**Finding a crystal with a chosen effective hole mass among crystals of space group R3m**

An effective hole mass of 0.39 mₑ, to within 0.03 mₑ, is sought among 12 crystals of space group R3m. Each candidate in turn is calculated with PBE+D3(BJ) in VASP 6.6.1.

Previous calculations give the band gap for each of the candidates. These values are set out in the table that follows.

| candidate | band gap (eV) |
|---|---|
| ScBi2SbSe6 | 0.4 |
| ScAlTeSe2 | 0.5 |
| ScBi2SbS6 | 0.8 |
| InSbSe3 | 0.4 |
| CdSnS2 | 0.6 |
| Bi2Te2Se | 0.4 |
| BeGeS3 | 0.7 |
| AlGaSbAs | 0.4 |
| BaSiN2 | 0.8 |
| TaSbC2 | 0.7 |
| GaInSe3 | 0.3 |
| AgAsNF | 0.8 |

The choice is guided by earlier results for crystals of space group R3m: within that group, those with a larger band gap mostly show a larger effective hole mass. The first candidate is AlGaSbAs, with an effective hole mass of 0.12 mₑ. That falls short, so the next candidate is ScAlTeSe2, with a larger band gap of 0.5 eV. The calculation gives 0.40 mₑ. The crystal sought has therefore been found, after two runs.